Searching crystals that contain hafnium for a target formation energy

The question here is which of 11 crystals that contain hafnium has a formation energy of −3.0421 eV/atom, within 0.0600 eV/atom. The formation energy is calculated with MACE-MPA-0+D3(BJ) in MACE 0.3.16, one candidate at a time. Earlier calculations provide the volume per atom for all candidates. They are collected here.

| candidate | structure | volume per atom (Å³) |
|---|---|---|
| HfSiO4 | Pmmm | 10.35 |
| Hf2TiSnPb4O12 | I4mm | 13.86 |
| HfTiPb2O6 | I4mm | 13.41 |
| HfSn3O8 | Immm | 12.43 |
| HfSiO4 | Cmmm | 10.04 |
| Hf5SeS9 | P3m1 | 21.80 |
| ZrHf2GeO8 | Cm | 13.40 |
| MgHfIn6O12 | C2 | 15.10 |
| HfTiPb2O6 | Amm2 | 13.56 |
| ZrHf2Ti2S10 | C2 | 20.63 |
| HfO2 | Pca2_1 | 11.06 |

In earlier results for crystals that contain hafnium, the formation energy was mostly higher when the volume per atom was larger. The next candidate is chosen with this in mind.

1. Starting with Hf2TiSnPb4O12, we obtain −2.4270 eV/atom.
2. The value is too high, which points to a smaller volume per atom. The next choice, HfSiO4 (Pmmm) at 10.35 Å³, yields −3.0730 eV/atom.

This crystal meets the target of −3.0421 eV/atom, and the search stops after two runs.